Which pressure gives PtS (P4_2/mmc) the mean nearest-neighbour distance I want

I wanted the pressure at which PtS (P4_2/mmc) has a mean nearest-neighbour distance of 2.274 Å, to within 0.002 Å. To find it, I ran PBEsol in CP2K 2026.2. Runs are possible at 0, 2.5, 5, 7.5 and 10 GPa and at no other settings.

First run: 0 GPa, result 2.313 Å. The result so far is too high. Since pressure usually brings the atoms closer together, I moved to 5 GPa, which gives 2.292 Å. By a straight line through the two latest results the target lies at about 9.3 GPa. At 10 GPa, the closest available, I get 2.273 Å. This meets the target of 2.274 Å within the tolerance, and I stopped after three runs.